**Selecting from crystals of space group P3m1 by maximum zone-centre phonon frequency without LO shift**

Among 16 crystals of space group P3m1, we seek one whose maximum zone-centre phonon frequency without LO shift is 156.92 cm⁻¹, to within 30.00 cm⁻¹. Runs in SevenNet with SevenNet-0 give the maximum zone-centre phonon frequency without LO shift candidate by candidate. From earlier calculations, the candidates have the following bulk moduli:

\begin{tabular}{lr}
\hline
candidate & bulk modulus (GPa) \\
\hline
Ni3Si5Sb & 109.9 \\
Zr3Ni2RuSi3 & 136.8 \\
AlInB2N4 & 177.8 \\
AlCuPt & 152.6 \\
Si3Ge2Sn & 61.8 \\
TiMoC & 202.5 \\
Hg4TeSe3 & 39.1 \\
Zn2TeSe & 45.9 \\
Al4SbAs2P & 65.5 \\
CoNiMoSi6 & 174.0 \\
Zn4TeSe3 & 52.1 \\
CrMoN2 & 310.6 \\
AlCuAg & 106.3 \\
VW7N8 & 391.9 \\
Mg4SiGeO8 & 106.4 \\
La2LuY3O9 & 129.3 \\
\hline
\end{tabular}

The choice follows a trend seen in earlier results for crystals of space group P3m1. Those with a higher bulk modulus mostly have a higher maximum zone-centre phonon frequency without LO shift. We start with Si3Ge2Sn. Its maximum zone-centre phonon frequency without LO shift comes out as 405.88 cm⁻¹. Since the value is too high, we choose Hg4TeSe3, whose bulk modulus is lower at 39.1 GPa. Its result is 154.81 cm⁻¹. This crystal is the one the search looks for, and the search ends after two runs.